For Ge2N2O (Cmc2_1), which strain along [010] under uniaxial stress gives a transverse strain of 0.23 %, within 0.03 %? We answer this with calculations in the unnamed code, using PBEsol. Runs are possible at -2, -1, +1 and +2 % and at no other settings.

At −1 %, the starting point, the result is 0.13 %. The current value is too low. It is known that a crystal that is stretched in one direction usually shrinks across it, so the appropriate next step is −2 %, for which the value is 0.24 %. That is close enough to the target to count, and the search ends here. Between the runs, the value should equal 0.23 % exactly at about −1.91 %, by interpolation.